Finding the biaxial strain in the (0001) plane that gives HgSe (P3_221) a chosen band gap

The aim is to find the biaxial strain in the (0001) plane at which HgSe (P3_221) has a band gap of 1.248 eV, within 0.006 eV. The runs use G0W0@PBE in ABINIT 10.8.3. Structure relaxation was done earlier, with PBE+D3(BJ). The possible settings are 0, +0.75, +1.5 and +2.25 %. Values between them were not calculated.

The search starts at 0 %. This gives 1.128 eV. A result that is too low at an extreme setting leaves settings on one side only. The search therefore continued with +1.5 %. This run gave 1.202 eV. The last two runs define a straight line. It meets the target at about +2.43 %. The next run is at +2.25 %, the nearest setting. The result is 1.246 eV. The value is within the tolerance of the target, so the search stopped.